What biaxial strain in the (0001) plane brings the volume per atom of Zn2SeS (P3m1) to 22.28 Å³? We accept anything within 0.04 Å³ and find it with PBE calculations in GPAW 26.7.0. The list of possible settings is short: -0.8, 0, +0.8 and +1.6 %. Nothing outside that list can be run.

First we try 0 %. The result is 21.79 Å³. Here the physics tells us where to go: stretching a crystal usually gives it more volume. Our value is too low, so we step to +0.8 % and get 22.04 Å³. If we draw a straight line through the last two points, it hits the target near +1.57 %. So we run at +1.6 %, the closest available setting, and get 22.29 Å³. That is within the tolerance, and the search stops after three runs.